The target is a maximum gap near the Fermi level of 4.352 eV for LaAlO3 (R-3c), with a tolerance of 0.100 eV. We vary the share of Al replaced by Pb and calculate each setting with r2SCAN in the unnamed plane-wave code. Only the settings 0, 7.14, 12.5 and 25 % can be computed, and the search is restricted to these values.

We start at 25 % and obtain 2.034 eV. Since the first run, at the very edge of the range, fell short of the target, the search could only move one way. The run at 7.14 % followed and returned 2.798 eV. The last step went the right way but not far enough, so we go on to 0 %. It gives 4.384 eV. With this result inside the tolerance, the search is complete. It took three runs in total. Interpolation between the runs puts exactly 4.352 eV at roughly 0.14 %.

For reference, every run is collected in the following table in the order it was carried out.

\begin{tabular}{lr}
\hline
share replaced (\%) & max. gap near the Fermi level (eV) \\
\hline
25 & 2.034 \\
7.14 & 2.798 \\
0 & 4.384 \\
\hline
\end{tabular}